We look for the shear strain between [010] and [100] that brings the mean nearest-neighbour distance of MoSnSe4 (P2_1/m) to 2.6067 Å, with a tolerance of 0.0006 Å. Each run uses PBE+D3(BJ) in GPAW 26.7.0. Only the settings 0, +1.5, +3 and +4.5 % are available for runs.

Run one uses 0 % and returns 2.6121 Å. The first value is too high, and the setting behind it already lies at the edge of the range. The remaining candidates all lie on one side, and +1.5 % comes next. It yields 2.6087 Å. The last two runs, joined by a straight line, suggest about +2.4 %. The closest available choice is +3 %, and it yields 2.6055 Å. No setting reaches the target of 2.6067 Å. The neighbouring settings +1.5 % and +3 % give results on either side of it, but neither lies within the tolerance. The closer one is +3 %, with 2.6055 Å. A straight line between the two results crosses the target at about +2.4 %.